For a set of 10 crystals of space group Cm, the task is to find one with a refractive index of 2.139, within 0.030. Candidates are calculated one by one with PBE in VASP 6.6.1.

Earlier calculations give the following values of minimum direct gap for the candidates.

```
candidate  minimum direct gap (eV)
ScAl2GaN4                     3.15
MgBe3O4                       5.49
ZrTiPb2O6                     2.85
Zn3CdSeS3                     1.44
Mg3ZnO4                       2.52
Mg3ZnSe4                      2.01
Sc2GaInO6                     3.16
ZrSnPb2O6                     2.30
Mg3ZnS4                       2.81
Sc2AlInN4                     1.60
```

For crystals of space group Cm, earlier results show that a larger minimum direct gap mostly goes with a lower refractive index, and the choice of candidates followed this trend.

The first candidate is ScAl2GaN4, and its refractive index comes out as 2.360. The value lies above the target. The next candidate, Sc2GaInO6, has a larger minimum direct gap of 3.16 eV and gives 2.140. This is within the tolerance, and the search ended after two runs with this crystal.